We want to find the biaxial strain in the (010) plane at which the volume per atom of TiMo2 (Fmmm) comes to 16.25 Å³, to within 0.01 Å³, and use PBE calculations in CP2K for this purpose. The calculations can only be run at the following settings: 0, +0.5, +1 and +1.5 %.

At +0.5 %, the starting point, the result is 16.09 Å³.

As stretching a crystal usually gives it more volume, and the present value is too low, the search moves towards +1.5 %. With this setting we obtain 16.24 Å³.

Since this lies within the tolerance, no further runs are needed. In total the search took two runs.